Screening crystals of space group P3m1 for a target transverse speed of sound

To find which of 14 crystals of space group P3m1 reaches a transverse speed of sound of 2.5 km/s within 0.1 km/s, candidates are calculated in turn with PBE in the unnamed code.

The mean nearest-neighbour distance of each candidate is already known from earlier calculations and is listed in the table below.

| candidate | mean nearest-neighbour distance (Å) |
|---|---|
| NbMo3C2N2 | 2.1758 |
| GaIn2Sb2N | 2.4480 |
| Al2PN | 2.0374 |
| GaIn2Sb2As | 2.6950 |
| CaTiTeO2 | 2.2195 |
| Sc3Ga5N8 | 1.9955 |
| MgGeN2 | 1.8930 |
| In2CO | 2.2110 |
| HfMoCN | 2.2191 |
| WSi3C4 | 1.9125 |
| SiC7 | 1.5828 |
| CdHg2Te3 | 2.8730 |
| ZnHgO2 | 2.0423 |
| Sn2PbTe2Se | 3.1111 |

Previous work on crystals of space group P3m1 indicates that a larger mean nearest-neighbour distance usually accompanies a lower transverse speed of sound. This relation helps decide which candidate to try next.

We begin with GaIn2Sb2As, for which the calculation gives 2.1 km/s. As the result falls short of the target, we turn to a crystal with a smaller mean nearest-neighbour distance, namely GaIn2Sb2N (2.4480 Å), which yields 1.9 km/s. Against the rule of thumb, GaIn2Sb2N gave a value further from the target. The mean nearest-neighbour distance alone does not decide the outcome, and the search goes on. To raise the value toward the target, we move to a smaller mean nearest-neighbour distance with CaTiTeO2, whose mean nearest-neighbour distance is 2.2195 Å. Its result is 2.5 km/s. That value is close enough to the target of 2.5 km/s, so this crystal is the one sought.